The elastic constant C13 of 11 crystals that contain oxygen is calculated one by one with MACE-MPA-0+D3(BJ) (MACE) until one reaches 118.05 GPa within 3.00 GPa. Candidates with their volume per atom, as calculated before:

\begin{tabular}{lr}
\hline
candidate & volume per atom (Å³) \\
\hline
LaYSc2O6 (P-3m1) & 14.27 \\
Sc2GaInO6 (R3) & 11.54 \\
InO (I4/mmm) & 18.61 \\
ScZnInO4 (R3m) & 12.83 \\
YGaO3 (P3m1) & 12.56 \\
Sc2ZnSnO6 (P-6m2) & 12.27 \\
BaHfAl2O6 (P4/mmm) & 10.62 \\
ZrHfGe2O8 (I-4) & 10.55 \\
TiO2 (P3\_121) & 18.66 \\
SrZrO3 (P4/mbm) & 14.17 \\
HfAl2SnO6 (P4/mmm) & 10.16 \\
\hline
\end{tabular}

Previous results for crystals that contain oxygen: larger volume per atom, mostly lower elastic constant C13. Used to order the candidates.

Run 1, YGaO3: elastic constant C13 62.20 GPa. To bring the result up, HfAl2SnO6 is calculated next, with a smaller volume per atom of 10.16 Å³. It gives 126.26 GPa. Linear estimate puts the volume per atom at about 10.47 Å³, so ZrHfGe2O8 (10.55 Å³) is next. It gives 141.42 GPa. ZrHfGe2O8 moved the result away from the target, against the rule of thumb. Volume per atom does not decide alone. Search continues. Since the value is too high, a larger volume per atom is needed. Sc2ZnSnO6, with 12.27 Å³, gives 117.45 GPa. Sc2ZnSnO6: 117.45 GPa. Meets 118.05 GPa. Done after four runs.